Calculations with LDA in CP2K are used to determine the share of O replaced by N at which ZrO2 (P4_2/nmc) has a maximum gap near the Fermi level of 1.5 eV, to within 0.1 eV. The geometries were taken from an earlier relaxation with PBE. No settings other than 0, 6.25, 12.5 and 25 % were considered in the runs.

The first run, at 0 %, gives 3.9 eV. Starting from an end setting, the search obtained a value above the target, so only settings on the opposite side remain under consideration. Of these, 6.25 % is taken next and gives 2.6 eV. Fitting a straight line to the last two results gives an estimate of about 11.5 %. The nearest available choice is 12.5 %, where the calculation returns 1.5 eV. With the result now inside the tolerance, the search ends. It required three runs in all.

The runs discussed so far are gathered below, arranged in the sequence in which they were performed.

| share replaced (%) | max. gap near the Fermi level (eV) |
|---|---|
| 0 | 3.9 |
| 6.25 | 2.6 |
| 12.5 | 1.5 |